# Adjusting pressure to reach a specified mean nearest-neighbour distance in KAuSeO6 (P312)

Which pressure gives KAuSeO6 (P312) a mean nearest-neighbour distance of 1.972 Å, to within 0.003 Å? This is determined by calculations with SevenNet-0 in SevenNet. Only the settings 0, 4, 8 and 12 GPa are available for runs.

Starting at 12 GPa gives 1.912 Å.

Pressure usually brings the atoms closer together. With the value too low, 4 GPa is the next setting, and it yields 1.944 Å.

A linear estimate from the last two runs puts the target near -3.0 GPa. The next run is at 0 GPa, the closest setting available, and gives 1.970 Å.

That meets the target of 1.972 Å. Search complete.